We are looking for a crystal with an effective hole mass of 1.30 mₑ, within 0.06 mₑ, among 15 crystals of three elements. The effective hole mass of each candidate is calculated with r2SCAN in the unnamed plane-wave code, one by one. From previous calculations, the candidates have these values of band gap:

```
candidate         band gap (eV)
Zn7CdO8 (Amm2)              0.9
Sr6TiO8 (Fm-3m)             3.7
Ba2MgS3 (P-3m1)             2.4
SrMgO2 (Cmcm)               4.4
GaAuS2 (I-42d)              0.4
Mg5Cd2O7 (C2/m)             2.3
TiSiO4 (P2_1/c)             1.9
AgInTe2 (I-42d)             0.5
LiCuS (P4_2/mmc)            0.8
GaCuS2 (R-3m)               0.8
SrNb6O16 (Amm2)             2.2
GeSn3O8 (C2/m)              1.8
AlGa2P3 (I-4m2)             1.9
Zn2GeO3 (P6_3mc)            0.7
Cd2TeSe (Cm)                0.8
```

The choice is guided by a pattern seen earlier in crystals of three elements. Those whose band gap is larger mostly have a larger effective hole mass.

The search begins with Ba2MgS3, giving 0.59 mₑ.

That is too low, so the next pick has a larger band gap: Sr6TiO8, at 3.7 eV. It gives 1.36 mₑ.

This crystal fits the target of 1.30 mₑ, and the search ends here.